Among 16 crystals of two elements, a crystal with a density of 6.190 g/cm³, within 0.300 g/cm³, was sought. Candidates were calculated one after another using LDA in Quantum ESPRESSO.

For each candidate, the mean atomic mass was known beforehand:

| candidate | structure | mean atomic mass (u) |
|---|---|---|
| MgAg | R-3m | 66.1 |
| HfSi | Cmcm | 103.3 |
| Ta3C2 | R3m | 113.4 |
| MnSi | CsCl type | 41.5 |
| ZnO | rock salt | 40.7 |
| WS | WC type | 108.0 |
| ScN | rock salt | 29.5 |
| GaN | wurtzite | 41.9 |
| Ga3Pt | Pm-3n | 101.1 |
| WSi2 | P6/mmm | 80.0 |
| KCl | CsCl type | 37.3 |
| LiLa | CsCl type | 72.9 |
| TiB | Pnma | 29.3 |
| ScSb | rock salt | 83.4 |
| AlAg | P-3m1 | 67.4 |
| NbMo | Cmm2 | 94.4 |

In earlier results for crystals of two elements, a higher density was mostly found where the mean atomic mass was higher. This trend guided the search.

The first candidate was Ga3Pt, with a density of 11.162 g/cm³. The result was above the target, so the next candidate had a lower mean atomic mass. This was MgAg (66.1 u), which gave 6.341 g/cm³. Its result lay close enough to the target of 6.190 g/cm³, so this was the crystal that was looked for.